Identifying a crystal with a specified density among crystals of space group C222

A search was undertaken among 8 crystals of space group C222 for a density of 4.57 g/cm³, within 0.09 g/cm³. Candidates are treated individually, with HSE06 in the unnamed plane-wave code. The known values of mean atomic mass for the candidates are collected in the table below.

| candidate | mean atomic mass (u) |
|---|---|
| Ti2NbSi4Ge2 | 49.58 |
| Al5InAs6 | 58.27 |
| V2Zn5Al | 56.97 |
| Ti2VSi4Ge2 | 44.92 |
| Mg2CdHg2Te5 | 120.02 |
| NbW2Si6 | 69.90 |
| Ti2TaSi4Ge2 | 59.36 |
| Ti3SnO8 | 32.53 |

Among crystals of space group C222, earlier results indicate that a higher mean atomic mass mostly goes with a higher density. The selection of candidates is guided accordingly.

The search started from V2Zn5Al, for which the calculated density is 6.25 g/cm³. Because the result is too high, a candidate with a lower mean atomic mass followed, namely Ti3SnO8 with 32.53 u. The calculated value is 4.53 g/cm³. This crystal meets the requirement, and the search is accordingly closed.